Which of 8 crystals that contain oxygen has a density of 4.3 g/cm³, within 0.1 g/cm³? We calculate the density for one candidate at a time, with r2SCAN+rVV10 in VASP. We already know the mean atomic mass for each candidate:

```
candidate                  mean atomic mass (u)
GaInO3 (Pnma)                             46.51
HfSnO4 (Pmn2_1)                           60.20
Ti2CO2 (I4/mmm)                           27.95
Ba2TiSnO6 (P4/mmm)                        53.72
MgGeO3 (P4mm)                             28.99
MoO3 (Cmcm)                               35.99
CO2 (Pa-3)                                14.67
BaMoO3 (cubic perovskite)                 56.26
```

The choice follows a trend from earlier results for crystals that contain oxygen: a higher mean atomic mass mostly comes with a higher density.

First we calculate Ti2CO2. We get 3.7 g/cm³. The result lies below the target. The next candidate needs a higher mean atomic mass. We take MgGeO3 (28.99 u) and get 4.3 g/cm³. So this crystal is the one we want. The search ends.